# Candidates from crystals that contain hafnium with a required transverse speed of sound

Among 10 crystals that contain hafnium, one with a transverse speed of sound of 2.304 km/s (tolerance 0.060 km/s) is sought. Candidates are calculated one after the other with PET-MAD-S 1.6 in UPET 0.3.1. Previous calculations have established the volume per atom of each candidate. These values are collected here.

| candidate | volume per atom (Å³) |
|---|---|
| HfPdGe2 (P4/mmm) | 16.39 |
| Ca3Hf3Si2C2 (P-4m2) | 19.26 |
| ZrHfVN3 (P3m1) | 10.84 |
| ZrHf5N6 (P-62m) | 11.60 |
| Hf3Ti2MoN6 (P-62m) | 10.49 |
| HfTa2CN2 (P3m1) | 11.23 |
| Hf5GeN8 (R-3m) | 12.62 |
| Hf5CN4 (R-3m) | 11.82 |
| HfNF (P-1) | 13.52 |
| Hf2Nb3CN4 (Cm) | 11.39 |

Since earlier results for crystals that contain hafnium show that a larger volume per atom mostly goes with a lower transverse speed of sound, the volume per atom serves as a guide in this search.

The first candidate is ZrHfVN3, and its transverse speed of sound comes out as 3.863 km/s. This is too high, so a crystal with a larger volume per atom is next: HfPdGe2, whose volume per atom is 16.39 Å³. It gives 1.858 km/s. Since the value is too low, the next candidate is HfNF, with a smaller volume per atom of 13.52 Å³. Its result is 2.330 km/s. Since this is within the tolerance of the target, no further crystals need to be examined.